Which of 11 crystals that contain arsenic has a band gap of 0.7 eV, within 0.1 eV? The band gap is calculated for one candidate at a time, with TASK in GPAW. The calculations used structures relaxed beforehand with PBEsol. The table below gives the known mean atomic mass of every candidate.

```
candidate        mean atomic mass (u)
In2SbAs (P-4m2)                   107
Ga4SbAsP2 (Cm)                     67
NaMgAs (P4/nmm)                    41
Ga3As2P (Cc)                       65
PtAs2 (Pa-3)                      115
Al2SbAs (P3m1)                     63
Ga4SbAsP2 (I-4)                    67
GaInAs2 (P3m1)                     84
SrCdAsCl (Pmm2)                    78
AlGa5As6 (P3m1)                    69
Ga3In2As5 (C2)                     81
```

The search was guided by earlier results for crystals that contain arsenic. In these, the band gap is mostly smaller where the mean atomic mass is higher. The search starts with Ga3As2P. The result is 2.1 eV. This is too high. A crystal with a higher mean atomic mass is next. This is In2SbAs, with a mean atomic mass of 107 u. It gives 0.3 eV. This lies below the target. A lower mean atomic mass is needed. GaInAs2 has 84 u and gives 0.7 eV. This crystal is therefore the one sought.